Question: at which biaxial strain in the (001) plane does the mean nearest-neighbour distance of AlGa3O6 (Cm) reach 1.8941 Å, within 0.0020 Å? Calculations with PET-OMat-S in UPET 0.3.1 are used to find out. Calculations are limited to -3, -1.5, 0, +1.5 and +3 %.

At 0 % the result is 1.8777 Å. Current value too low. As stretching a crystal usually moves its atoms apart, +1.5 % is the setting to try now. It gives 1.8869 Å. Straight-line estimate: +2.7 %. The run at +3 %, nearest to it, yields 1.8952 Å. This meets the target of 1.8941 Å. Search ends.